At what strain along [100] under uniaxial stress does the volume per atom of Nb2CN (Imma) reach 11.03 Å³, within 0.01 Å³? Calculations with PBE in VASP are used to answer this. Calculations are available only at -1, -0.5, 0, +0.5 and +1 %.

The search begins at 0 %, with a result of 11.05 Å³. Given that stretching a crystal usually gives it more volume and that the present value is too high, the next run uses -0.5 %. Its result is 11.03 Å³. The target value 11.03 Å³ is reached within the tolerance, which ends the search.